The task is to find the pressure at which BiFeO3 (R3c) has a band gap of 1.07 eV, to within 0.01 eV. The band gap is calculated with PBE in CP2K. The geometry of each crystal was taken from a previous relaxation with r2SCAN. Only the settings 0, 2, 4 and 8 GPa are available for the runs, so the answer has to be one of these.

Starting at 0 GPa, we obtain 1.15 eV. Next comes 2 GPa, which gives 1.11 eV. It is chosen because the first run, made at the extreme setting, gave a value that was too high, so only settings on the opposite side are left to try.

From a straight line through the two latest points, the target should be near 4.0 GPa. At 4 GPa, the nearest possible setting, we get 1.07 eV. Since this value lies within the tolerance, no further run is needed.